Using HSE06@PBE in GPAW, we look for the biaxial strain in the (001) plane that brings the band gap of BaZr2PbO6 (Pmm2) to 4.906 eV, allowing a tolerance of 0.020 eV. Structural relaxation had been carried out beforehand with r2SCAN, and these structures were used without change. It should be kept in mind that the calculations were restricted to 0, +1, +2 and +3 %.

At +2 %, the initial run returns 4.666 eV. As the result is too low and the direction of change is not yet known, a second calculation at 0 % follows, giving 4.909 eV. This meets the target of 4.906 eV within the tolerance, which concludes the search after two runs.